### Which of the films that contain silicon has the wanted ionisation energy?

Using SIESTA with PBE, candidates from 14 films that contain silicon are calculated one by one until the ionisation energy matches 6.637 eV within 0.200 eV. Structures were not relaxed with the method used here but earlier, with PBEsol. The table below lists the band gap of every candidate, taken from earlier calculations.

| candidate | crystal structure | film | band gap (eV) |
|---|---|---|---|
| SiGe2Sn(11-20) | R3m | 6.2 Å, H-capped | 1.435 |
| SnSiO4(010) | Cmmm | 12.9 Å | 1.480 |
| SiO2(001) | rutile | 8.1 Å | 2.361 |
| CdSiTeC(11-20) | P3m1 | 3.9 Å | 1.519 |
| Si2GeSnC2(11-20) | P3m1 | 5.2 Å | 0.000 |
| SiGe(100) | Imm2 | 7.9 Å, H-capped | 1.268 |
| Si2Ge3Sn(100) | I-4m2 | 8.1 Å, H-capped | 0.962 |
| Si2GeC(11-20) | P3m1 | 8.6 Å | 0.000 |
| ZrSiC2(11-20) | R3m | 8.2 Å | 0.751 |
| Si2Sn(11-20) | P3m1 | 6.2 Å, H-capped | 1.507 |
| HfSiO4(110) | I4_1/amd | 4.6 Å | 4.035 |
| CaAl2Si2(11-20) | P-3m1 | 8.3 Å | 0.386 |
| SrCaSi(001) | Pnma | 13.5 Å | 0.580 |
| Si2P2S(010) | Cmc2_1 | 6.3 Å | 0.874 |

Earlier results for films that contain silicon show that those with a larger band gap mostly have a higher ionisation energy, and this guides the choice. Starting with SiGe2Sn(11-20), the result is 4.613 eV. With the value below the target, SiO2(001) is chosen for its larger band gap of 2.361 eV. It yields 6.712 eV. That is within the tolerance, so this crystal is the answer, found after two runs.